Matching a wanted formation energy within crystals that contain lutetium

Among 11 crystals that contain lutetium, we search for one whose formation energy is −0.83 eV/atom within 0.10 eV/atom. The candidates are calculated one by one with MACE-MPA-0, using MACE 0.3.16. For each candidate, the mean nearest-neighbour distance from earlier calculations is listed here.

<table>
<tr><th>candidate</th><th>structure</th><th>mean nearest-neighbour distance (Å)</th></tr>
<tr><td>LuSc3S4</td><td>Pm-3m</td><td>2.63</td></tr>
<tr><td>LuY2ScO6</td><td>Cm</td><td>2.14</td></tr>
<tr><td>LuNi2Si2</td><td>I4/mmm</td><td>2.44</td></tr>
<tr><td>LuYSc2O6</td><td>R3</td><td>2.14</td></tr>
<tr><td>LuAuSn</td><td>half-Heusler</td><td>2.88</td></tr>
<tr><td>Lu2ScAlO6</td><td>R3</td><td>2.02</td></tr>
<tr><td>LuPtSn2</td><td>P4/mmm</td><td>3.11</td></tr>
<tr><td>LuYO3</td><td>R32</td><td>2.22</td></tr>
<tr><td>LaLuGa2O6</td><td>P4/mmm</td><td>2.08</td></tr>
<tr><td>LaLuY2O6</td><td>P3m1</td><td>2.31</td></tr>
<tr><td>Lu2Si3N4O3</td><td>P-42_1m</td><td>1.79</td></tr>
</table>

Earlier results for crystals that contain lutetium show that those with a larger mean nearest-neighbour distance mostly also have a higher formation energy. We used this to guide the choice of candidates.

First we calculate LuY2ScO6 and obtain −3.63 eV/atom.

Too low, so we move to a larger mean nearest-neighbour distance. The candidate LuPtSn2 has 3.11 Å and gives −0.58 eV/atom.

The next candidate is chosen with a straight line through the last two results, which meets the target at a mean nearest-neighbour distance of about 3.03 Å. This is closest to LuAuSn (2.88 Å), which gives −0.82 eV/atom.

This is within the tolerance of the target value, so this crystal is the one we wanted and no further candidates need to be checked.